Calculations with WC in Quantum ESPRESSO are used to find, among 9 crystals that contain potassium, a crystal whose band gap equals 0.872 eV to within 0.100 eV. Only one candidate is calculated at a time.

The candidates are listed below together with their mean atomic masses, which are known in advance.

| candidate | mean atomic mass (u) |
|---|---|
| KLiZnS2 (I-4m2) | 35 |
| K3Sb (Fm-3m) | 60 |
| KNb4O5F (P4/mmm) | 46 |
| K2GePbO4 (C2) | 53 |
| KCl (rock salt) | 37 |
| K3Bi (Fm-3m) | 82 |
| KAs2 (cubic Laves) | 63 |
| KAgBr2 (P4/mmm) | 77 |
| KCdF3 (cubic perovskite) | 42 |

In earlier results for crystals that contain potassium, the mean atomic mass and the band gap mostly change in opposite directions. This relation, limited to crystals that contain potassium, served as a guide in the search.

The calculation for K2GePbO4, chosen as the first candidate, gives 2.798 eV. With the result above the target, KAgBr2 is selected next for its higher mean atomic mass of 77 u. This yields 0.899 eV. As this value lies within the tolerance of the target, the search among the crystals was concluded with this candidate.